We have 8 tellurium-doped crystals and want the one whose maximum gap near the Fermi level is 0.32 eV, within 0.06 eV. Each candidate gets its own PBE calculation in CP2K, one after another. Each candidate's distance to the site's neighbours is already known from earlier calculations, and the table below lists them:

| candidate | crystal structure | defect | mean distance to neighbours (Å) |
|---|---|---|---|
| MgH2SeO5 | C2/c | Te-doped, cell of 36 atoms | 1.877 |
| WS2 | – | Te-doped, sheet, cell of 36 atoms | 2.751 |
| PbS | rock salt | Te-doped, cell of 32 atoms | 3.153 |
| AlP | wurtzite | Te-doped, cell of 36 atoms | 2.681 |
| Al4SbAs3 | Pmm2 | Te-doped, cell of 32 atoms | 2.758 |
| GaP | zinc blende | Te-doped, cell of 32 atoms | 2.688 |
| AlGa2As3 | P3m1 | Te-doped, cell of 24 atoms | 2.734 |
| Al2SbAs | P-4m2 | Te-doped, cell of 32 atoms | 2.782 |

So, going by earlier results for tellurium-doped crystals, a larger distance to the site's neighbours mostly means a smaller maximum gap near the Fermi level, and that is how the candidate is chosen. Our first pick is Te-doped AlP. It comes out at 1.96 eV. The value lies above the target. A crystal with a larger distance to the site's neighbours should help, so Te-doped PbS (3.153 Å) is next, giving 0.34 eV. So this is the crystal we were looking for.